### Screening crystals of space group I-4m2 for a prescribed volume per atom

We search 10 crystals of space group I-4m2 for a volume per atom of 14.82 Å³ within 0.70 Å³. The volume per atom of each candidate is calculated separately with PBE in the unnamed plane-wave code.

The mean atomic mass of each candidate is already known and is listed below.

```
candidate   mean atomic mass (u)
NiGe3O4                       43
CdHg2S3                      102
SnCl                          77
BeSi                          19
Cd3TeSe2                     104
MgZn2TeSe2                    73
Cd3SeS2                       80
Zn8H                          58
WS2                           83
MgCd2Te3                     105
```

The choice of candidates is guided by earlier results for crystals of space group I-4m2. In these, the volume per atom is mostly larger when the mean atomic mass is higher.

The first candidate is CdHg2S3, with a volume per atom of 26.59 Å³.

This result is too high, so the next candidate should have a lower mean atomic mass. It is Zn8H, with a mean atomic mass of 58 u, and gives 14.48 Å³.

Zn8H meets the target with 14.48 Å³ after two runs.